We seek the thickness of a film with (11-20) faces at which TaSiC2 (P3m1) attains a work function of 4.189 eV to within 0.010 eV, determining it through PBEsol calculations in Quantum ESPRESSO. In practice this question can only be addressed at 4.8, 6.4, 8 and 9.6 Å, since these are the only settings at which runs are possible.

At 8 Å, the initial calculation yields 4.143 eV. The result falls short of the target, but one run alone does not reveal which way to move, so a further calculation at 4.8 Å follows and gives 4.323 eV. Because the target falls between what was found at 4.8 Å and at 8 Å, the search continues at 6.4 Å, between the two, and obtains 4.184 eV. This lies within the tolerance, and the search ended there.